The task is to find, among 11 crystals that contain copper, one whose density is 5.93 g/cm³ within 0.30 g/cm³. Calculations use LDA in SIESTA 5.4.2, one crystal at a time. The table gives the known mean atomic mass for every candidate.

```
candidate      structure  mean atomic mass (u)
GaCuSe2            I-42d                 72.80
CaZnCu4            P-6m2                 59.94
CuRu3               Pmm2                 91.69
TiZnCu2Se2S2        Fmm2                 57.80
Cu4GeSnTe6            Cm                100.93
NbCu3S4            P-43m                 51.47
Cu3Pt               Pmmm                 96.43
CuSiN2             P-6m2                 29.91
Zn3CuS4            P-43m                 48.49
InCuPI        I2_12_12_1                 84.06
Cu3SbSe4           I-42m                 78.54
```

Earlier results for crystals that contain copper show that those with a higher mean atomic mass mostly have a higher density. This guides the choice here.

Calculated first, Cu4GeSnTe6 has a density of 6.27 g/cm³.

Above the target. A lower mean atomic mass is tried with Cu3Pt (96.43 u), which gives 13.40 g/cm³.

Cu3Pt goes the wrong way despite its mean atomic mass. Other factors count too, and the search continues. As the value is too high, the search moved to a lower mean atomic mass, choosing Zn3CuS4 (48.49 u). The calculation gave 4.39 g/cm³.

Joining the last two results by a straight line points to a mean atomic mass of about 56.68 u. Among the rest, TiZnCu2Se2S2, at 57.80 u, is closest. Its result is 4.89 g/cm³.

The last two results, on a straight line, call for a mean atomic mass near 77.16 u. Cu3SbSe4 comes closest with 78.54 u and gives 5.86 g/cm³.

That matches the target of 5.93 g/cm³, so this is the crystal sought. The search ends after five runs.